To find out at which strain along [001] under uniaxial stress the minimum optical phonon frequency of NiSi2 (fluorite) equals 295 cm⁻¹ to within 1 cm⁻¹, a series of PBEsol calculations was run in GPAW. Only the settings 0, +1.2, +2.4 and +3.6 % were available for the runs.

A first run was made at 0 % and gave 311 cm⁻¹. Run one used an end setting and came out too high. That leaves settings on one side only. Next is +1.2 %, which gives 309 cm⁻¹. Since the last change moved the value the right way but not far enough, I went further to +2.4 %, where the result is 306 cm⁻¹. Because the last step was in the right direction but too small, +3.6 % was tried next, further along, and it gives 295 cm⁻¹. This meets the target of 295 cm⁻¹ within the tolerance, which brought the search to an end.